Here is a search problem. For Rb5PI2 (P4/mmm), at which pressure does the density come to 2.85 g/cm³ within 0.03 g/cm³? The runs use PBE+D3(BJ) in GPAW. The available settings are limited to 0, 0.5, 1 and 2 GPa.

The first run, at 0 GPa, gives 2.68 g/cm³.

With the result too low, we use a piece of physics: pressure raises the density. That puts the next setting at 0.5 GPa, and the calculation gives 2.87 g/cm³.

The result falls within the tolerance, so the search is finished after two runs.

An interpolation between the runs shows that exactly 2.85 g/cm³ would come at about 0.447 GPa.